### Search over share of Sn replaced by Ge for a target transverse speed of sound of Si3Sn (Fmm2)

For Si3Sn (Fmm2), the question is which share of Sn replaced by Ge gives a transverse speed of sound of 3.548 km/s within 0.030 km/s. Each run is a PET-MAD-S 1.6 calculation in UPET. The answer is limited to the computed settings, which are 0, 33.3, 66.7 and 100 %.

A first calculation at 0 % yields 3.120 km/s. A value below the target at the end of the range leaves only one direction open. The run with 66.7 % comes next and gives 3.543 km/s. This value is close enough to 3.548 km/s, so no further runs are needed. Total: two runs.